We searched for the strain along [100] under uniaxial stress that brought the uniaxial stress of TaNbCo6 (P4/mmm) to 2.7 GPa, within 0.5 GPa, using LDA calculations in SIESTA. Only the settings -2, -1, +1 and +2 % were accessible to the calculations.

At -1 %, the first calculation gave -2.3 GPa. The result was too low, and it is known that more stretching needs more tensile stress. The search therefore moved to +2 %, which gave 5.1 GPa. A straight line through the last two runs reached the target at about +1.0 %. The nearest available setting was +1 %, which gave 2.7 GPa. With this result inside the tolerance, the search was complete after three runs.